This search runs through 8 crystals that contain lead to find a band gap of 1.128 eV, allowing 0.200 eV. Calculations with B3LYP in VASP 6.6.1 are done for one crystal at a time. The structures used here are those obtained by relaxation with PBEsol.

Listed below is the mean atomic mass, already available, for each candidate.

```
candidate         structure  mean atomic mass (u)
PbSO3                  Pnma                  57.5
Pb5SeS4               I-4m2                 124.3
CdPb3Se4               R-3m                 131.2
HfTiPb2O6              Imm2                  73.7
PbTiO3     cubic perovskite                  60.6
CdPb3Te4               R-3m                 155.6
CsPbI3     cubic perovskite                 144.2
BaPbS2O6             P2_1/m                  50.5
```

Previous results for crystals that contain lead relate the two properties. Those with a higher mean atomic mass mostly have a smaller band gap, and this directs the choice.

For the first candidate, BaPbS2O6, the calculated band gap is 5.285 eV. The result exceeds the target. The next candidate should have a higher mean atomic mass, and CdPb3Te4, at 155.6 u, is chosen. It yields 1.027 eV. This is the crystal sought. The search ends after two runs.